## Finding the pressure at which HfSn3O8 (Cmmm) attains a chosen volume per atom

Using r2SCAN in VASP, I searched for the pressure at which the calculated volume per atom of HfSn3O8 (Cmmm) equals 10.658 Å³ to within 0.010 Å³. Calculations can be carried out only at the following settings: 0, 1.5, 3 and 4.5 GPa.

I started the search at 0 GPa, which gave 10.855 Å³. Given that pressure lowers the volume per atom, and that the value so far was too high, the appropriate next setting was 3 GPa. At this setting I found 10.723 Å³. A linear estimate from the last two runs places the target near 4.5 GPa. I therefore ran at 4.5 GPa, the closest setting available, and obtained 10.660 Å³. This lies within the tolerance around the target of 10.658 Å³, so I ended the search after three runs.